Screening films that contain silicon for a target work function

The question is which of 10 films that contain silicon reaches a work function of 4.87 eV within 0.04 eV. Calculations with PBE in the unnamed code address one candidate at a time.

The mean nearest-neighbour distance of each candidate is known from earlier calculations:

| candidate | crystal structure | film | mean nearest-neighbour distance (Å) |
|---|---|---|---|
| Zr2TiTaSi4(100) | – | 8 Å, Ta at the surface | 2.514 |
| Pt2Si3(0001) | P6_3/mmc | 6.1 Å | 2.423 |
| Co6MoSi6(10-11) | P6/mmm | 3.7 Å | 2.232 |
| NiIrSi2(010) | Pmc2_1 | 11.9 Å | 2.327 |
| PdPtSiGe(010) | Pmc2_1 | 12.3 Å | 2.431 |
| Hf3TiSi4(100) | – | 14 Å, Ti at the surface | 2.558 |
| SiGe2Pb(100) | Pmn2_1 | 10.5 Å | 2.510 |
| TiSiGe(001) | C2/c | 4.4 Å | 2.528 |
| Ni2Pt2SiGe3(010) | – | 11 Å, Si at the surface | 2.414 |
| ZrHfSi2(010) | Pmc2_1 | 10.6 Å | 2.574 |

The choice relies on earlier results for films that contain silicon: where the mean nearest-neighbour distance is larger, the work function is mostly smaller. Candidate 1, PdPtSiGe(010): work function 4.68 eV. That is too low. Next comes a crystal with a smaller mean nearest-neighbour distance: Ni2Pt2SiGe3(010), at 2.414 Å. It gives 4.85 eV. With a target of 4.87 eV, this crystal meets the criterion, and no further crystals are needed.